Using PBEsol in VASP, we searched for the biaxial strain in its plane at which the film height of ZrTiSeS3O2 (single layer) came to 6.050 Å, within 0.009 Å. The only settings at which runs could be carried out were 0, +1, +2 and +4 %.

At 0 %, the first calculation gave 6.098 Å. With the first result too high at the outermost setting, only one direction was left to search. I then ran +1 %, and it gave 6.055 Å. This met the target of 6.050 Å within the tolerance, so the search was complete.